Which of the 10 crystals that contain silicon has a band gap of 4.82 eV, within 0.20 eV? To answer this, candidates were calculated one after another with RPBE in SIESTA 5.4.2. The structures were not relaxed in this step but had already been optimised with LDA. The mean atomic mass, which is already known for every candidate, is listed below.

```
candidate            mean atomic mass (u)
ZrHfNi2Si4 (Pm)                      62.4
HfSi5N8 (I-4)                        30.8
TiTaSi4 (P2_1/m)                     56.9
Ti3Co3Si2Ge (P-62m)                  49.9
TiSi2O6 (C222)                       22.2
Si5GeN8 (I-4)                        23.2
Si5GeN8 (Pm)                         23.2
Ti3Ir3Si2Ge (P-62m)                  94.3
MgSiO3 (C2/m)                        20.1
Si2GeO6 (C222)                       25.0
```

For crystals that contain silicon, previous calculations indicate that those with a higher mean atomic mass mostly have a smaller band gap, and the next candidate was chosen on this basis.

The initial candidate was Si5GeN8 (Pm), whose band gap came out at 4.19 eV. To raise the value, a candidate with a lower mean atomic mass was selected. MgSiO3, with 20.1 u, gave 4.84 eV. This crystal thus satisfies the target of 4.82 eV and concludes the search.